**Looking through crystals of three elements for a set value of band gap**

We are looking for a crystal with a band gap of 1.7 eV, give or take 0.3 eV, among 17 crystals of three elements. Each candidate is calculated in turn with PBE0@PBE, using GPAW. Before these calculations, all structures were relaxed with PBEsol. For guidance, the known mean atomic mass of each candidate:

```json
[
  {"candidate": "CsSbF6", "structure": "R-3", "mean atomic mass (u)": 46.08},
  {"candidate": "Mg3CdO4", "structure": "Amm2", "mean atomic mass (u)": 31.17},
  {"candidate": "PbCN2", "structure": "R-3m", "mean atomic mass (u)": 61.81},
  {"candidate": "MgZn4Se5", "structure": "R3m", "mean atomic mass (u)": 68.07},
  {"candidate": "Ga2InP3", "structure": "P3m1", "mean atomic mass (u)": 57.86},
  {"candidate": "CsKCl2", "structure": "Cmcm", "mean atomic mass (u)": 60.73},
  {"candidate": "Zn3CdTe4", "structure": "Pm", "mean atomic mass (u)": 102.37},
  {"candidate": "Ga4As3P", "structure": "Pc", "mean atomic mass (u)": 66.83},
  {"candidate": "Y2Si2O7", "structure": "C2/m", "mean atomic mass (u)": 31.45},
  {"candidate": "OsSnS", "structure": "Pmn2_1", "mean atomic mass (u)": 113.67},
  {"candidate": "BaHfS3", "structure": "P3m1", "mean atomic mass (u)": 82.40},
  {"candidate": "LiBiF6", "structure": "R-3", "mean atomic mass (u)": 41.24},
  {"candidate": "ZrHfSe4", "structure": "Pc", "mean atomic mass (u)": 97.60},
  {"candidate": "Si2PbC3", "structure": "I-4m2", "mean atomic mass (u)": 49.90},
  {"candidate": "Ba3MgS4", "structure": "Pm-3m", "mean atomic mass (u)": 70.57},
  {"candidate": "Cs2SnF6", "structure": "Fm-3m", "mean atomic mass (u)": 55.39},
  {"candidate": "Pb2OF2", "structure": "P4_2/nmc", "mean atomic mass (u)": 93.68}
]
```

Among crystals of three elements, a higher mean atomic mass has mostly gone with a smaller band gap in earlier results. The search uses this as a guide.

First up is Y2Si2O7, which gives 7.5 eV.

Too high. Moving to a higher mean atomic mass, we try Pb2OF2 (93.68 u), which gives 4.5 eV.

That is too high, so a crystal with a higher mean atomic mass is next: OsSnS, whose mean atomic mass is 113.67 u. It gives 1.6 eV.

That is the one. Three runs in all.